**Finding a crystal with a given electron affinity among films with (100) faces**

I wanted to find which of 13 films with (100) faces has an electron affinity of 4.682 eV, within 0.100 eV, calculating the electron affinity for one candidate at a time with r2SCAN in the unnamed code. The table below gives the band gap of each candidate, taken from earlier calculations.

| candidate | crystal structure | film | band gap (eV) |
|---|---|---|---|
| YTaO4(100) | P2_1 | 5.1 Å | 3.493 |
| TiO2(100) | Pbcn | 4.5 Å | 3.542 |
| CuSbS2(100) | Pnma | 9.0 Å | 0.381 |
| GaInSb2(100) | Pmn2_1 | 8.9 Å | 0.892 |
| Ca2PtO4(100) | Pbam | 11.4 Å | 0.788 |
| Mg2CdSeS2(100) | Cmc2_1 | 12.3 Å | 3.125 |
| KAlHF3(100) | – | 7 Å, H at the surface | 6.417 |
| KAlF4(100) | – | 7 Å, F at the surface | 7.467 |
| Rb2SiI5Br(100) | I4mm | 11.8 Å | 0.734 |
| Cd6TeS5(100) | C2 | 18.9 Å | 1.550 |
| Sc2GaN3(100) | Cmc2_1 | 16.1 Å | 1.379 |
| In2CuAgTe2Se2(100) | C2 | 15.2 Å | 0.928 |
| YAl4N5(100) | C2/m | 17.4 Å | 0.452 |

I guide the choice by a trend seen in earlier results for films with (100) faces: those with a larger band gap mostly have a smaller electron affinity.

My first calculation was for YTaO4(100). It gave 3.486 eV. Since the value falls short of the target, I took Sc2GaN3(100), whose band gap is smaller at 1.379 eV. The result was 1.668 eV. For Sc2GaN3(100) the value moved the wrong way, so the band gap is only a rough guide. The search continued. To bring the value up, I picked CuSbS2(100), with a smaller band gap (0.381 eV), and got 4.722 eV. This is the crystal the search was meant to find, and no further candidates need checking.